## Finding a crystal with the wanted band gap among crystals that contain oxygen

This search covers 12 crystals that contain oxygen. The goal is a band gap of 1.62 eV within 0.09 eV, and we calculate candidates one at a time using PBEsol in ABINIT 10.8.3.

Earlier calculations give the formation energy of each candidate, listed below.

```
candidate	structure	formation energy (eV/atom)
Al2MoO6	P-31m	-2.55
Li2TiWO6	P4/m	-2.45
NaTaO3	Cmcm	-2.72
GeSn3O8	Pmmm	-1.66
WSn3O8	Immm	-1.72
GaInCu2O4	P-3m1	-1.20
SrMgTi2O6	I-42m	-3.04
GeSnO4	P-42_1m	-1.68
BaSrTi2O6	Amm2	-3.24
SrZrSeO2	P4/mmm	-2.58
SrPbO2	P-3m1	-1.82
NbPb2AsO6	Pmm2	-1.66
```

Earlier results for crystals that contain oxygen show that those with a higher formation energy mostly have a smaller band gap, which helps choose where to look next. The first candidate is SrMgTi2O6, and its band gap comes out as 2.31 eV. Being too high, this points towards a higher formation energy. The candidate Al2MoO6, with a formation energy of -2.55 eV/atom, gives 1.69 eV. That matches the target of 1.62 eV, and the search ends after two runs.